### The density across crystals that contain oxygen and the search for a target value

Among 11 crystals that contain oxygen, we look for a density of 7.790 g/cm³, within 0.200 g/cm³, and run rev-vdW-DF2 in VASP on one candidate at a time.

The following table lists the mean atomic mass, known beforehand for every candidate.

```json
[
  {"candidate": "GeO", "structure": "Cmce", "mean atomic mass (u)": 44.31},
  {"candidate": "CdPbO2", "structure": "C2/m", "mean atomic mass (u)": 87.90},
  {"candidate": "MoO3", "structure": "P2_1/m", "mean atomic mass (u)": 35.99},
  {"candidate": "PbZrO3", "structure": "P4mm", "mean atomic mass (u)": 69.28},
  {"candidate": "Cr3InCl4O4", "structure": "Fmm2", "mean atomic mass (u)": 39.72},
  {"candidate": "SrSnBr2O2", "structure": "P4mm", "mean atomic mass (u)": 66.36},
  {"candidate": "MoSeO6", "structure": "Pmn2_1", "mean atomic mass (u)": 33.86},
  {"candidate": "ScTaPb2O6", "structure": "Pmm2", "mean atomic mass (u)": 73.63},
  {"candidate": "ZrMo2O8", "structure": "P-3m1", "mean atomic mass (u)": 37.37},
  {"candidate": "MgGe2O3", "structure": "P4mm", "mean atomic mass (u)": 36.26},
  {"candidate": "LaYO3", "structure": "P3m1", "mean atomic mass (u)": 55.16}
]
```

Among crystals that contain oxygen, a higher mean atomic mass mostly goes with a higher density, according to earlier results. The search uses this to pick the next candidate. Our first calculation, on MoO3, returns 4.686 g/cm³. The result falls short of the target. We therefore pick PbZrO3, whose mean atomic mass is higher at 69.28 u, and obtain 7.846 g/cm³. With this result the search finds its crystal and stops after two runs.